Here the search is over 13 crystals that contain gallium for a volume per atom of 10.7 Å³, allowing 0.5 Å³. The calculations are done one at a time with HSE06+D3(BJ) in the unnamed plane-wave code. The mean atomic mass is already known for every candidate, as listed below.

| candidate | structure | mean atomic mass (u) |
|---|---|---|
| Ga4SeS3 | Cm | 57 |
| AlGaO3 | Cmc2_1 | 29 |
| AlGa2InO6 | Cm | 38 |
| GaInS3 | Cmc2_1 | 56 |
| GaS | C2/m | 51 |
| Ga2SeS | Cm | 63 |
| Ga4Se3S | Cm | 68 |
| Ga4Te3Se | Pm | 93 |
| Ga2Se3S2 | Cm | 63 |
| GaS | R3m | 51 |
| GaSe | R3m | 74 |
| Ga2Se2S3 | C2/m | 56 |
| Ga2S5 | C2/m | 43 |

To choose the next candidate, it helps that for crystals that contain gallium a higher mean atomic mass has mostly gone with a larger volume per atom in earlier results.

I started with Ga2SeS, whose volume per atom comes out as 22.2 Å³. This is too high. Going to a lower mean atomic mass leads to AlGaO3, at 29 u, which gives 9.7 Å³. From a straight line through the two most recent results, the target should sit at a mean atomic mass of about 32 u. The best match left is AlGa2InO6 at 38 u, giving 10.8 Å³. That is within tolerance, so this crystal is the answer to the search.